At which share of Hg replaced by Zn does the band gap of HgS (zinc blende) come to 0.93 eV, within 0.10 eV? Runs with r2SCAN+D3(BJ) in VASP 6.6.1 were made to find out. Before these calculations, the structures had been relaxed with PBEsol. No runs were possible between or beyond the listed settings, which were 0, 25, 50, 75 and 100 %.

The search began at 100 %, which gave 2.79 eV. With the first run already at the end of the available settings and its result too high, only one side was left to search. The run at 50 % followed and gave 0.97 eV. This was within the tolerance, and the search ended after two runs.